Out of 9 crystals that contain carbon, we want the one with a band gap of 1.06 eV, give or take 0.08 eV. Each candidate gets its own PBE0 run in VASP 6.6.1. Structures first, then these numbers. The structures were relaxed with PBE.

The table lists the mean atomic mass for each candidate. We have those numbers already.

| candidate | mean atomic mass (u) |
|---|---|
| SiSnC2 (P-4m2) | 43 |
| HfSiC2 (P3m1) | 58 |
| GeC (wurtzite) | 42 |
| CO2 (P4_32_12) | 15 |
| TiSiC2 (P6_3mc) | 25 |
| TiC (P6_3mc) | 30 |
| SiC (zinc blende) | 20 |
| SiC (wurtzite) | 20 |
| Ag2CS3 (Cmc2_1) | 54 |

In crystals that contain carbon, earlier results link the two the other way round. A higher mean atomic mass mostly means a smaller band gap. We let that steer the choice.

Let's begin with SiC (zinc blende). We get 3.01 eV. Too high. So next we want a higher mean atomic mass. That's TiC, at 30 u. It gives 1.11 eV. That matches 1.06 eV. This is the one. It took two runs.